Selecting a crystal by maximum zone-centre phonon frequency without LO shift from among crystals that contain gallium

The aim is to find, among 11 crystals that contain gallium, one with a maximum zone-centre phonon frequency without LO shift of 149.4 cm⁻¹ within 20.0 cm⁻¹. Candidates are calculated one by one using SevenNet-0 in SevenNet.

The bulk modulus of each candidate is known from earlier calculations and is listed below.

| candidate | bulk modulus (GPa) |
|---|---|
| Al3GaSe6 (Cm) | 53.05 |
| Ga2AuPb2 (Aea2) | 40.72 |
| Gd2GaAu2Sb (P-6m2) | 72.77 |
| Al2GaIn2P5 (R3m) | 70.56 |
| GaInSb2 (P3m1) | 35.78 |
| AlGaCu2O4 (Pc) | 98.69 |
| Sc2GaN3 (P-3m1) | 205.18 |
| Ga2FeCo (Pmc2_1) | 104.43 |
| AlGaBAs3 (P3m1) | 71.86 |
| AlGaPN (Pmm2) | 86.63 |
| YGaN2 (P-4m2) | 111.11 |

Earlier results for crystals that contain gallium show that those with a higher bulk modulus mostly have a higher maximum zone-centre phonon frequency without LO shift, and this guides the choice of the next candidate.

First, AlGaCu2O4 is calculated, giving 729.5 cm⁻¹. Too high. The next choice is Ga2AuPb2, whose bulk modulus of 40.72 GPa is lower, and it yields 139.7 cm⁻¹. With this result inside the tolerance, the crystal sought has been found.